At which pressure does the lattice parameter a of HgCdTe2 (P3m1) reach 4.551 Å within 0.006 Å? Determined by calculations with PBEsol in GPAW. Only the settings 0, 1, 2 and 4 GPa are available for runs.

At 4 GPa: 4.463 Å. Current value: too low. Because pressure usually shortens the lattice parameters, the search moves to 2 GPa and obtains 4.519 Å. A straight line through the last two runs reaches the target at about 0.9 GPa. The nearest available setting, 1 GPa, gives 4.551 Å. That matches 4.551 Å within tolerance, and the search stops here, after three runs.